Pressure required for a given lattice parameter c of ScInSi2O7 (C2)

For ScInSi2O7 (C2), the pressure is varied until the lattice parameter c equals 4.6629 Å within 0.0050 Å. Each run uses PBEsol in CP2K. The available settings are restricted to 0, 3, 6 and 12 GPa.

Starting point: 0 GPa, with a result of 4.7159 Å. So far the result is too high. It is known that pressure usually shortens the lattice parameters. The next setting is therefore 6 GPa, and it yields 4.6615 Å.

This meets the target of 4.6629 Å within the tolerance, and the search is complete after two runs. By interpolation, the value would equal 4.6629 Å exactly at about 5.85 GPa.